Goal: find, among 16 crystals that contain gallium, a crystal with a formation energy of -0.42 eV/atom, within 0.04 eV/atom. We run PET-MAD-S 1.6 in UPET 0.3.1 on one candidate at a time. From earlier calculations we already know the volume per atom for every candidate. The table lists them.

| candidate | structure | volume per atom (Å³) |
|---|---|---|
| ScAl3Ga2N6 | C2/m | 9.098 |
| AlGa2InP4 | Cm | 21.582 |
| Al2Ga3In3Sb8 | Cm | 31.305 |
| Lu2GaInSe6 | P-3m1 | 27.749 |
| Ga5AsP4 | I-4m2 | 20.716 |
| Ga4Sb3As2N3 | Cm | 20.017 |
| GaIn2Sb2As | Cm | 30.593 |
| Al3GaP4 | Cm | 20.517 |
| GaCuTe2 | P4/mmm | 22.769 |
| AlGa3Sb4 | Amm2 | 29.076 |
| Sc2GaN3 | P3m1 | 13.334 |
| Ga2InB2N5 | I-4m2 | 9.572 |
| SrGaSiH | P3m1 | 18.681 |
| Ga5In3P8 | P3m1 | 22.268 |
| GaAuTeSe | P3m1 | 27.639 |
| Lu4AlGaIn4N10 | Pm | 12.022 |

Earlier results for crystals that contain gallium show that those with a larger volume per atom mostly have a higher formation energy. We can use that to guide the choice.

1. Our first calculation is for AlGa2InP4, and it gives -0.51 eV/atom.
2. Since the result is below the target, we pick GaCuTe2 with its larger volume per atom of 22.769 Å³. That gives -0.08 eV/atom.
3. The value being too high, the search turns to Ga5In3P8, which has a smaller volume per atom (22.268 Å³). Its calculated value is -0.42 eV/atom.

That's within the tolerance of the target, so we have found our crystal.